Using PET-OMat-S in UPET 0.3.1, we search for the biaxial strain in the (0001) plane that gives Cs6CuAgO2 (P-6m2) a volume per atom of 42.3 Å³, within 0.1 Å³. Calculations were possible only at -1.5, -1, -0.5 and 0 %.

The first run, at 0 %, gives 42.7 Å³. The value so far is too high. Since stretching a crystal usually gives it more volume, the next setting should lie on the side that corrects this, so we try -0.5 %, which gives 42.3 Å³. The result is within the tolerance, so the search is complete after two runs in total.